## Searching crystals of space group P3m1 for a wanted density

The search covers 9 crystals of space group P3m1. Target: a density of 3.3 g/cm³, within 0.3 g/cm³. Each run is one PBE calculation in the unnamed code for one candidate. Each candidate has a known mean atomic mass, as follows:

```
candidate     mean atomic mass (u)
In2AsP                          84
LaGd3O6                         71
Mg4SiSn3As8                     68
MgCdTe2                         98
Si6GeSn                         45
InAg9SnBi                      118
Cu2Au4Pd3Sb3                   133
Si3Ge                           39
RuWN2                           78
```

For crystals of space group P3m1, a higher mean atomic mass mostly means a higher density. We use this to choose the next candidate. We start with Mg4SiSn3As8. The result is 4.1 g/cm³. Since the result is too high, we choose a crystal with a lower mean atomic mass. This is Si6GeSn, at 45 u. Its result is 3.3 g/cm³. This is the crystal we wanted. It took two runs.